This entry documents a search among 13 crystals of three elements for a minimum direct gap of 0.76 eV (tolerance 0.08 eV), evaluating candidates individually with PBEsol+D3(BJ) in SIESTA 5.4.2. Before the present calculations, each structure was relaxed with r2SCAN.

The candidates and their known mean atomic mass are as follows.

```
candidate	structure	mean atomic mass (u)
ZnSiO3	R3m	28
GaInP2	P3m1	62
Al2InSb3	Imm2	89
AlIn2Sb3	I-4m2	104
NaInTe2	I4/mcm	98
Si2SnN4	P2_1/m	33
AlGa5N6	P31m	38
Si7GeC8	F-43m	23
ZnGeN2	Pna2_1	42
Cd4HgS5	R3m	81
AlIn3N4	Pm	53
Si7PbC8	F-43m	31
Cs2SnCl6	Fm-3m	66
```

Earlier results for crystals of three elements show that those with a higher mean atomic mass mostly have a smaller minimum direct gap. This guides the choice of the next candidate. The first candidate is AlGa5N6, with a minimum direct gap of 2.31 eV. To bring the result down, a crystal with a higher mean atomic mass is chosen, namely Al2InSb3 at 89 u, and it yields 0.82 eV. As the result falls within the tolerance, this crystal is the one the search was for.